**The thickness of a film with (11-20) faces at which LiBC (P6_3/mmc) reaches the wanted mean nearest-neighbour distance**

For LiBC (P6_3/mmc), we want a mean nearest-neighbour distance of 1.7459 Å (within 0.0030 Å) and ask which thickness of a film with (11-20) faces gives it. Calculations with PET-OMAD-S in UPET 0.3.1 were used to find out. The calculations could be done at 4.1, 5.5, 6.9 and 8.2 Å only.

The first run, at 6.9 Å, gives 1.7281 Å. This is lower than we want, and we need a second point to see which way to go. At 5.5 Å we get 1.7015 Å.

This moved away from the target, so the next run is on the other side, at 8.2 Å: 1.7440 Å. This is close enough to 1.7459 Å, and we are done after three runs.